Which of the films that contain aluminium has the wanted electron affinity

Here are 11 films that contain aluminium. We want one whose electron affinity comes to 2.96 eV, within 0.09 eV. Candidates are calculated one after another with HSE06@PBE in GPAW. A separate method, r2SCAN, was used to relax the structures first.

Earlier calculations already give the band gap of each candidate. The table below lists them.

| candidate | crystal structure | film | band gap (eV) |
|---|---|---|---|
| AlGaBAs3(11-20) | P3m1 | 3.8 Å | 2.353 |
| AlIn2As2P(010) | Imm2 | 6.2 Å | 1.179 |
| Al2GaAsP2(010) | Imm2 | 5.9 Å | 1.086 |
| Al2O3(100) | C2/m | 11.6 Å | 6.277 |
| AlIn2Sb2As(010) | Imm2 | 19.8 Å | 0.826 |
| AlBN2(11-20) | R3m | 5.7 Å | 3.947 |
| Al2CO(11-20) | P-6m2 | 3.5 Å | 3.143 |
| AlGaSbAs(11-20) | P3m1 | 8.4 Å | 1.590 |
| AlGaS3(001) | C2/m | 13.5 Å | 2.649 |
| AlGa2Sb2As(100) | Imm2 | 4.3 Å | 1.416 |
| GaAlN2(11-20) | P3m1 | 7.9 Å | 3.382 |

Among films that contain aluminium, a larger band gap usually goes with a smaller electron affinity. The search uses this as a guide.

We start with AlGaS3(001). The calculation gives 4.56 eV. That is too high, so the next candidate should have a larger band gap. The choice is Al2O3(100), whose band gap is 6.277 eV. It gives 1.97 eV. That is too low, so the next candidate should have a smaller band gap. The choice is AlBN2(11-20), whose band gap is 3.947 eV. It gives 2.26 eV. The result falls short. We turn to a crystal with a smaller band gap: Al2CO(11-20), at 3.143 eV. Its result is 2.99 eV. That result is close enough to the target of 2.96 eV. The search ends with this crystal.